## Data on GeO2 (P3_221): thickness of a film with (0001) faces and the resulting surface energy

The aim is to find the thickness of a film with (0001) faces at which the surface energy of GeO2 (P3_221) reaches 0.611 J/m², to within 0.030 J/m². The surface energy is calculated with PBEsol in CP2K. Calculations are available only at the following settings: 5.7, 7.6, 9.5 and 11.4 Å.

Starting at 7.6 Å, the result is 0.869 J/m². That exceeds the target, but one point alone does not indicate which way to go. A second run at 11.4 Å gives 0.628 J/m². The result agrees with the target of 0.611 J/m² within the tolerance, so the search stops here.